To identify which of 11 point defects in crystals that contain silicon reaches a substitution energy of 4.962 eV, within 0.200 eV, the candidates are calculated in turn with MACE-MPA-0 in MACE 0.3.16. The candidates are listed below together with their change in volume per atom, taken from earlier calculations.

```
candidate  crystal structure                      defect  change in volume (%)
ZrTiMoSi6                 P2   Y-doped, cell of 36 atoms                  1.21
Si4SnC5                 P3m1  Ga-doped, cell of 30 atoms                  1.09
MgSiN2                  P3m1   C-doped, cell of 36 atoms                  0.56
Ni4Si3Ge                  R3  Fe-doped, cell of 32 atoms                 -0.57
CuSi2P3                 P3m1  As-doped, cell of 24 atoms                  1.07
Ba3Si4              P4_2/mnm  La-doped, cell of 28 atoms                 -2.27
MoSiC                   I4mm  As-doped, cell of 27 atoms                  2.16
PdPtSi2                 P4mm  As-doped, cell of 32 atoms                  1.10
CaSiO3                   P-1  Ga-doped, cell of 30 atoms                  2.94
Al2SiO5                 Pnnm  Sn-doped, cell of 32 atoms                  3.36
Si5Sn3                  P3m1   B-doped, cell of 32 atoms                 -2.53
```

It is known from earlier results for point defects in crystals that contain silicon that the substitution energy is mostly higher when the change in volume per atom is larger. The search is directed accordingly. For B-doped Si5Sn3, taken first, the substitution energy is found to be 0.815 eV. The value lies below the target. The next candidate, Y-doped ZrTiMoSi6, has a larger change in volume per atom (1.21 %) and yields 1.354 eV. As the value is too low, Sn-doped Al2SiO5 is calculated next, its change in volume per atom being larger at 3.36 %. The result is 5.063 eV. This crystal matches the target of 4.962 eV, and the search is stopped.